Finding a crystal with a chosen volume per atom among crystals of space group P4/mmm

This section describes a search over 11 crystals of space group P4/mmm. The target is a volume per atom of 14.550 Å³, with a tolerance of 0.200 Å³, and each volume per atom is computed with mBEEF in VASP, one candidate at a time.

For every candidate we already know the mean atomic mass, as listed below.

| candidate | mean atomic mass (u) |
|---|---|
| Al2SnPbO6 | 48 |
| TiRh | 75 |
| AlRu3W2 | 116 |
| ZrGa5Co | 71 |
| NbCo2Ru | 78 |
| Al4Ni3Rh | 48 |
| SrAl2SnO6 | 36 |
| TiNbN2 | 42 |
| Zr2CN | 52 |
| Ti2AlRu3 | 71 |
| Al3NiRu2 | 57 |

To choose among the candidates, we relied on a trend seen in earlier results for crystals of space group P4/mmm: a higher mean atomic mass mostly comes with a larger volume per atom. First we calculate Zr2CN and obtain 12.427 Å³. The last result falls short, so we go to TiRh, where the mean atomic mass is higher (75 u). The calculation gives 14.559 Å³. This crystal is the one the search was after. Finding it took two runs in total.